The goal was to identify which of 11 crystals that contain tungsten has a formation energy of -0.5178 eV/atom to within 0.1000 eV/atom. For this purpose, the formation energy was calculated with PBEsol in the unnamed code, one candidate after another.

The following table gives, for each candidate, the mean nearest-neighbour distance known from earlier calculations.

```
candidate         mean nearest-neighbour distance (Å)
Mg14GaW (Amm2)                                  2.985
WO3 (P4/nmm)                                    1.825
ZrTiTa2W2 (Pmna)                                2.732
WMoSi (R3m)                                     2.656
RuWO5 (I4mm)                                    1.846
PtWGe2 (Heusler)                                2.685
Ta2NbWO8 (Imm2)                                 1.993
VW2Ge6 (C2/m)                                   2.643
HfWO5 (Amm2)                                    1.905
CsWSbO6 (Imma)                                  2.050
ScWO4 (Cmmm)                                    1.969
```

Earlier results for crystals that contain tungsten link a larger mean nearest-neighbour distance to a higher formation energy in most cases, and this tendency served as a guide in choosing among them.

The first candidate, HfWO5, gives a formation energy of -2.6367 eV/atom. This is below the target, so we turned to a crystal with a larger mean nearest-neighbour distance, namely WMoSi (2.656 Å), which gives 0.1380 eV/atom. This is above the target, so we turned to a crystal with a smaller mean nearest-neighbour distance, namely VW2Ge6 (2.643 Å), which gives -0.1104 eV/atom. As the value lies above the target, the search continued with CsWSbO6, which has a smaller mean nearest-neighbour distance of 2.050 Å and gives -1.9777 eV/atom. Taken together with the rule that guided the search, the results so far place the desired crystal at a mean nearest-neighbour distance between 2.050 Å and 2.643 Å. None of the candidates that remain untried falls within this interval, so the search ends here without a match. The closest value obtained was that of VW2Ge6, at -0.1104 eV/atom.